Which crystal has a density of 5.51 g/cm³, within 0.20 g/cm³? There are 9 crystals that contain oxygen to choose from. We calculate the density for one at a time, with PBE+D3(BJ) in GPAW.

The mean atomic mass is known in advance for each crystal. Here are the values.

| candidate | mean atomic mass (u) |
|---|---|
| LiO (CsCl type) | 11.47 |
| PbO (P4/nmm) | 111.60 |
| CuO (NiAs type) | 39.77 |
| SiO2 (P6_222) | 20.03 |
| SiO2 (R32) | 20.03 |
| NiO (rock salt) | 37.35 |
| SnO2 (P4_2/mnm) | 50.24 |
| Al2O3 (P-6m2) | 20.39 |
| BaTiO3 (P4mm) | 46.64 |

Among crystals that contain oxygen, a higher mean atomic mass mostly goes with a higher density. This is known from earlier results, and it guides our choice.

1. The search begins with CuO (NiAs type), which gives 6.97 g/cm³.
2. The value exceeds the target. Next is Al2O3, with a lower mean atomic mass, namely 20.39 u. The calculation gives 3.24 g/cm³.
3. A linear estimate from the last two results gives a mean atomic mass of about 32.18 u. Among the crystals left, NiO is nearest, at 37.35 u. There we get 6.64 g/cm³.

After three runs, the search ends without a match for 5.51 g/cm³. The mean atomic mass we need lies between 20.39 u and 37.35 u. This follows from the results and the rule that guided the search. No untried candidate lies in that window. The closest value we found was 6.64 g/cm³, for NiO.